The question was at which biaxial strain in the (100) plane the mean nearest-neighbour distance of MnGaGe (P4/nmm) comes to 2.5324 Å, within 0.0008 Å. We answered it with PBE calculations in GPAW 26.7.0. Runs can be performed at -1, -0.5, 0, +0.5 and +1 %, and at no other setting.

We started at 0 % and obtained 2.5301 Å.

So far the result is too low. It is known that stretching a crystal usually moves its atoms apart. The search therefore moves to +0.5 %. There the value is 2.5340 Å.

No available setting meets the tolerance. The results for 0 % and +0.5 %, two adjacent settings, lie on either side of 2.5324 Å. The better of these is +0.5 %, giving 2.5340 Å. Interpolating linearly between them, the target would be reached at about +0.29 %.